### Search over biaxial strain in the (11-20) plane for a target minimum direct gap of MgZnCdO3 (P3m1)

The aim was to find the biaxial strain in the (11-20) plane at which the minimum direct gap of MgZnCdO3 (P3m1) reached 0.925 eV, within 0.010 eV. This was answered with LDA calculations in CP2K 2026.2. Only the settings -2, -1, 0, +1 and +2 % were available for the runs.

A first run at 0 % gave 1.023 eV. The value was too high. With only one run, the direction was unknown, so a second run followed at -1 %, giving 1.052 eV. This moved away from the target, so the search turned to the other side, at +1 %, which gave 0.920 eV. The value lay within the tolerance, which ended the search. By interpolation, 0.925 eV itself corresponded to about +0.95 %.